Share of Zr replaced by Ti as a control parameter for the heat capacity at 300 K of ZrC (rock salt)

For ZrC (rock salt), the share of Zr replaced by Ti is varied until the heat capacity at 300 K comes within 0.09 J/(K·mol of atoms) of 17.09 J/(K·mol of atoms), with each setting calculated in VASP 6.6.1 at the PBEsol level. No setting other than 0, 25, 50, 75 and 100 % can be used in a run.

A first calculation at 50 % yields 18.52 J/(K·mol of atoms). As the value exceeds the target and the direction of change is not yet known, a further run at 100 % is carried out. It yields 17.09 J/(K·mol of atoms). This is within the tolerance around the target of 17.09 J/(K·mol of atoms), and the search is ended after two runs.